Finding the biaxial strain in the (001) plane that gives Al2Os (I4/mmm) a target volume per atom

For Al2Os (I4/mmm) we ask which biaxial strain in the (001) plane gives a volume per atom of 14.116 Å³ within 0.030 Å³. The answer comes from a series of r2SCAN calculations carried out in the unnamed code. Only -1.6, -0.8, 0, +0.8 and +1.6 % can be chosen as settings for a run.

We start at 0 % and obtain 13.801 Å³.

The current value is too low, and since stretching a crystal usually gives it more volume, we choose +1.6 % for the next run. It yields 14.102 Å³.

This is close enough to 14.116 Å³, so the search is complete after two runs.